Using LDA in Quantum ESPRESSO 7.5, we calculated the mean nearest-neighbour distance of one candidate at a time, looking among 12 crystals of space group P6_3/mmc for a value of 2.235 Å within 0.040 Å.

We already had the mean atomic mass for all candidates, as shown in the table.

```
candidate  mean atomic mass (u)
CoPdSi                    64.48
ZrClF                     48.56
NbSe2                     83.62
PdS2                      56.85
ScMn2                     51.61
CoPtSi                    94.03
SrPtAs                   119.21
Zr2AlC                    55.36
NbS                       62.48
Na2Te                     57.86
Tl3Ge                    171.44
Zr3Pt                    117.19
```

Earlier data on crystals of space group P6_3/mmc showed a higher mean atomic mass mostly paired with a larger mean nearest-neighbour distance. The next candidate was chosen with this in mind.

We began with CoPtSi and obtained 2.386 Å. Being too high, the result led to the choice of CoPdSi, a crystal with a lower mean atomic mass of 64.48 u, which yielded 2.383 Å. Since the last result was too high, a candidate with a lower mean atomic mass was taken. For ZrClF (48.56 u), 2.199 Å was obtained. This crystal fell within the tolerance, so the search was complete after three runs.